The question for Ba2LaTaO6 (R-3) is at which biaxial strain in the (0001) plane its band gap reaches 4.3 eV, within 0.1 eV. We answer it with r2SCAN calculations in the unnamed plane-wave code. We cannot choose the setting freely, because runs are possible only at 0, +1.5, +3 and +4.5 %.

At +1.5 %, the starting point, the result is 4.0 eV. This value lies below the target. One run alone does not tell us in which direction to go, so we try +3 % next and obtain 3.9 eV.

Since the last step took us the wrong way, we go to the other side, to 0 %, and obtain 4.2 eV. With this value inside the tolerance, the search is complete after three runs.